Which of 12 crystals that contain sulfur has a formation energy of -2.9978 eV/atom, within 0.0700 eV/atom? The formation energy is calculated for one candidate at a time with HSE06 in the unnamed code. Earlier calculations give the mean nearest-neighbour distance for each candidate. They are listed below.

```
candidate,structure,mean nearest-neighbour distance (Å)
CaTiS3,I4/mcm,2.49
Ca2Ti2S5O,Fmm2,2.32
MgS,rock salt,2.60
Ca2Ti2S3O3,Fmm2,2.11
Pb2SeS,P4/mmm,3.04
MgS,wurtzite,2.45
BaTi2PbS6,P4/mmm,2.57
Pb6Te3SeS2,Pmmm,3.13
Ca2Ti2SO5,Fmm2,1.97
MgS,zinc blende,2.45
TiPbS3,cubic perovskite,2.57
Lu4SeS3,Pm-3m,2.72
```

For crystals that contain sulfur, earlier results link mean nearest-neighbour distance and formation energy. A larger mean nearest-neighbour distance usually comes with a higher formation energy. The next candidate is chosen on this basis.

1. The search starts with MgS (zinc blende), whose formation energy is -1.5711 eV/atom.
2. That is too high. The next candidate has a smaller mean nearest-neighbour distance. It is Ca2Ti2SO5, at 1.97 Å, and it gives -3.0035 eV/atom.

This crystal matches the target. The search ends after two runs.